## Picking a crystal by its Young's modulus from crystals of space group P6/mmm that contain tin

Using MACE-MPA-0 in MACE, I calculate the Young's modulus of 9 crystals of space group P6/mmm that contain tin one by one until one comes to 190 GPa, within 2 GPa. The table below lists the formation energy of each candidate, taken from earlier calculations.

```
candidate      formation energy (eV/atom)
MgCo6Sn6                            −0.05
CoNiSn2                             −0.17
CoRuSn2                             −0.01
FeCoSn2                             −0.07
FeNiSn2                             −0.10
MnCoSn2                             −0.08
Ge2Sn                                0.24
In2Ni3Sn                            −0.22
YMn6Si2Ge2Sn2                       −0.27
```

For crystals of space group P6/mmm that contain tin, a higher formation energy has mostly gone with a lower Young's modulus in earlier results, and this guides my choice.

The first candidate is CoNiSn2, and its Young's modulus comes out as 157 GPa.

Since the value is too low, I move to YMn6Si2Ge2Sn2, whose formation energy is lower at −0.27 eV/atom. The result is 191 GPa.

It matches the target of 190 GPa within the tolerance, so this is the crystal I was looking for.